Question: which strain along [110] under uniaxial stress brings the uniaxial stress of SnPb3Te3Se (P4/mmm) to 1.2 GPa, within 0.1 GPa? We use PBEsol calculations in GPAW to find out. The available settings are -1, -0.5, +0.5 and +1 %. No other values can be used.

The first run is at -1 %. It gives -1.4 GPa. So far the result is too low. We use a known fact here: more stretching needs more tensile stress. This points to +0.5 %, which gives 0.6 GPa. A straight line through the last two runs reaches the target at about +0.95 %. The nearest available setting is +1 %. It gives 1.2 GPa. This is close enough to 1.2 GPa. We stop after three runs.